Using PET-MAD-S 1.6 in UPET, we will search for the biaxial strain in the (001) plane at which the mean nearest-neighbour distance of LuAl8Cu4 (I4/mmm) comes to 2.6079 Å, allowing a deviation of 0.0009 Å. Keep in mind that runs can only be done at the following settings: -0.5, 0, +0.5 and +1 %.

The first calculation, at +1 %, gives 2.6128 Å. So far the value is too high. Since stretching a crystal usually moves its atoms apart, the next setting should lie on the side this points to, so we try 0 %. It gives 2.6028 Å. Next, we draw a straight line through the last two points. It meets the target near +0.51 %, so we run at +0.5 %, the closest setting, and get 2.6085 Å. This result is close enough to the target of 2.6079 Å, and the search stops here after three runs.